Take Si5Ge3 (Cm). We change its pressure until the density is 3.723 g/cm³, within 0.010 g/cm³. The calculations are LDA, done in GPAW 26.7.0. The catch is that runs exist for 0, 2, 4, 6 and 8 GPa and for nothing in between.

Start with 6 GPa. The value comes out at 3.829 g/cm³. The value came out too high. What we know is that pressure raises the density. So 4 GPa is the sensible next step. It gives 3.761 g/cm³.

From a straight line through the last two runs, the target sits at roughly 2.9 GPa. Running at 2 GPa, the closest option, gives 3.688 g/cm³. Look at 2 GPa and 4 GPa, which sit next to each other. The target 3.723 g/cm³ falls between their results. But neither one is close enough. Of the two, 2 GPa comes closest, at 3.688 g/cm³. Drawing a line between them, we would hit the target near 3.0 GPa.

Here are all the runs from above, in the order they were made.

\begin{tabular}{lr}
\hline
pressure (GPa) & density (g/cm³) \\
\hline
6 & 3.829 \\
4 & 3.761 \\
2 & 3.688 \\
\hline
\end{tabular}